### Finding the pressure at which AsS (C2/c) has the desired minimum direct gap

This search concerns AsS (C2/c): which pressure brings its minimum direct gap to 1.242 eV, within 0.020 eV? Each run is a calculation with rev-vdW-DF2 in Quantum ESPRESSO 7.5. The available settings are limited to 0, 1.5, 3 and 4.5 GPa, and no runs can be made at other values.

A first run is made at 0 GPa. It gives 1.478 eV. Since the first run was made at an extreme setting and returned a value that was too high, the search can continue in one direction only. The next run used 3 GPa and gave 1.129 eV. A linear estimate through the two latest runs gives about 2.0 GPa. The run at the nearest setting, 1.5 GPa, yields 1.254 eV. Since this is within the tolerance, the search is closed, having taken three runs in total.